This section searches for the pressure that gives ScInW2O8 (P-3m1) a band gap of 3.31 eV, with a tolerance of 0.07 eV. All runs use TASK, as implemented in VASP. Before these calculations, all structures had been relaxed with r2SCAN. Calculations are available only at 0, 2, 4, 6 and 8 GPa.

The first run, at 0 GPa, gives 4.09 eV. Settings on only one side remain after the first run, at an extreme setting, returned a value that is too high. Running 4 GPa next gives 3.26 eV. This run is within the tolerance, and the search concludes after two runs.